# Which of the crystals of space group I-4m2 has the wanted transverse speed of sound

The task: find, among 10 crystals of space group I-4m2, a crystal whose transverse speed of sound equals 1.676 km/s to within 0.080 km/s. r2SCAN calculations in VASP handle one candidate at a time. The table below lists the volume per atom for each candidate, taken from earlier calculations.

```
candidate   volume per atom (Å³)
Ga3As2N                     18.4
Al2CuPSe2                   21.2
LaNbGe2O8                   12.7
LaNbSi2O8                   11.9
Cd3Se2S                     27.7
AlIn4Sb5                    34.0
LaNbSiGeO8                  12.4
Al3As2P                     22.0
Si2Sn                       24.6
Mg3Hg2Te5                   34.5
```

We let earlier results guide the choice: for crystals of space group I-4m2, the transverse speed of sound is mostly lower where the volume per atom is larger.

We start with AlIn4Sb5, which gives 2.132 km/s. We need a larger volume per atom and take Mg3Hg2Te5, with 34.5 Å³. It returns 1.604 km/s. With this the target 1.676 km/s is reached, and this crystal is our answer. The search uses two runs.